# Which pressure gives BaMnSb2 (I4/mmm) the wanted maximum atomic spin moment

Target: a maximum atomic spin moment of 3.781 μB, within 0.007 μB, for BaMnSb2 (I4/mmm). Setting varied: pressure. Method: WC in SIESTA. Only the settings 0, 1, 2, 3 and 4 GPa can be computed.

A first calculation at 0 GPa returns 3.823 μB. An extreme setting was tried first and returned a value above the target. The search continues on the one side left, with 2 GPa, which gives 3.749 μB. Drawing a straight line through the last two points puts the target near 1.1 GPa. At 1 GPa, the nearest available setting, the value is 3.786 μB. This is within the tolerance, so the search ends.